Finding a target density among crystals of space group P-6m2 that contain boron

The question here is which of 10 crystals of space group P-6m2 that contain boron reaches a density of 5.928 g/cm³, within 0.200 g/cm³. Candidates are calculated one after the other with PBE, using VASP.

The following table shows the mean atomic mass of all candidates, known in advance.

\begin{tabular}{lr}
\hline
candidate & mean atomic mass (u) \\
\hline
CrSiB3 & 23 \\
Ru3B5 & 45 \\
Ba3B2 & 87 \\
HfSi2B2 & 51 \\
B3O7 & 14 \\
ScBSbP3 & 45 \\
Ag3B & 84 \\
Zr3TiB4 & 46 \\
Al2BAs2 & 43 \\
B2C & 11 \\
\hline
\end{tabular}

Earlier results for crystals of space group P-6m2 that contain boron show that those with a higher mean atomic mass mostly have a higher density. This guides the choice of candidates.

The search begins with Ag3B, which gives 9.092 g/cm³. The last result is too high, so a crystal with a lower mean atomic mass is next: Zr3TiB4, whose mean atomic mass is 46 u. It gives 5.820 g/cm³. It matches the target of 5.928 g/cm³, so the search ends here.